Question: at which number of layers does the minimum direct gap of CuI (P4/nmm) reach 1.90 eV, within 0.03 eV? Answered with LDA calculations in SIESTA. Before the calculations, each structure was relaxed using r2SCAN+D3(BJ). Only the settings 1, 2, 3 and 5 layers are open for runs.

Run 1 at 3 layers yields 2.04 eV.

Too high. One run does not show which way to go, so a second run is made at 2 layers: 2.19 eV.

That went the wrong way. Trying 5 layers instead gives 1.91 eV.

This meets the target within the tolerance, and no further runs are needed.

The full set of runs follows, in order of execution.

| layers | minimum direct gap (eV) |
|---|---|
| 3 | 2.04 |
| 2 | 2.19 |
| 5 | 1.91 |